## Which of the crystals of space group Pm-3m comes closest to the target heat capacity at 300 K

Our aim was to identify, among 17 crystals of space group Pm-3m, a crystal with a heat capacity at 300 K of 22.84 J/(K·mol of atoms) to within 0.30 J/(K·mol of atoms). Each candidate's heat capacity at 300 K was calculated in turn with PET-OMAD-S in UPET 0.3.1.

Earlier calculations have already given the volume per atom for every candidate, and these values are collected in the following table.

\begin{tabular}{lr}
\hline
candidate & volume per atom (Å³) \\
\hline
Y3AlC & 22.64 \\
NiPt3Si8 & 15.18 \\
Ca4TeSe3 & 26.81 \\
Mg8GePb3 & 25.22 \\
CsK3Br4 & 38.82 \\
Y3ScSb4 & 27.70 \\
TaO & 12.23 \\
Mg8Si3Sn & 22.13 \\
Zr3HfC4 & 12.61 \\
LuTi3N4 & 10.14 \\
BaSr3Cl8 & 28.52 \\
Ca4Se3S & 24.52 \\
NbO & 12.29 \\
Sc4SeS3 & 17.70 \\
Y4Se3S & 22.29 \\
Na4Br3Cl & 25.18 \\
Na4ICl3 & 25.29 \\
\hline
\end{tabular}

Within crystals of space group Pm-3m, earlier results show the volume per atom and the heat capacity at 300 K rising together for the most part, with a larger volume per atom mostly meaning a higher heat capacity at 300 K, and this informed the order of the search. We began with NbO and obtained a heat capacity at 300 K of 20.57 J/(K·mol of atoms). This is too low, so we turned next to a crystal with a larger volume per atom, namely Sc4SeS3, whose volume per atom is 17.70 Å³. It gave 22.94 J/(K·mol of atoms). That matches the target of 22.84 J/(K·mol of atoms), and the search was complete.